### Searching among sheets that contain zirconium for a given ionisation energy

We look among 12 sheets that contain zirconium for one with an ionisation energy of 5.63 eV, within 0.04 eV. The candidates are calculated one after the other with PBE+D3(BJ), using VASP. Previous calculations provide the mean nearest-neighbour distance of each candidate, and the table below gathers them together.

| candidate | form | mean nearest-neighbour distance (Å) |
|---|---|---|
| ZrHf2Se2S4 | single layer | 2.568 |
| ZrHfSeS3 | single layer | 2.563 |
| ZrSe2 | 4 layers | 2.687 |
| Zr2TiSe5S | single layer | 2.576 |
| ZrHf2Se4S2 | single layer | 2.599 |
| ZrHf2Se3S3 | 3 layers | 2.579 |
| ZrS2 | turned 180°, S over Zr | 2.560 |
| Zr2Hf3S10 | 2 layers | 2.542 |
| ZrHfSe4 | 3 layers | 2.671 |
| ZrHfO4 | 2 layers | 2.101 |
| ZrHf3Se4S4 | single layer | 2.586 |
| ZrSn2S6 | 2 layers | 2.567 |

For sheets that contain zirconium, previous results indicate that the ionisation energy is mostly lower where the mean nearest-neighbour distance is larger. The search makes use of this when choosing the next crystal.

The search begins with ZrHfSeS3, for which the calculation gives 5.99 eV. Since the value exceeds the target, the next candidate should have a larger mean nearest-neighbour distance. This is ZrHfSe4, at 2.671 Å, which yields 5.45 eV. The last two results, taken on a straight line, point to a mean nearest-neighbour distance of about 2.635 Å. We therefore take ZrHf2Se4S2, whose mean nearest-neighbour distance of 2.599 Å is nearest, and obtain 5.63 eV. This crystal is therefore the one we were looking for, and no further candidates need checking.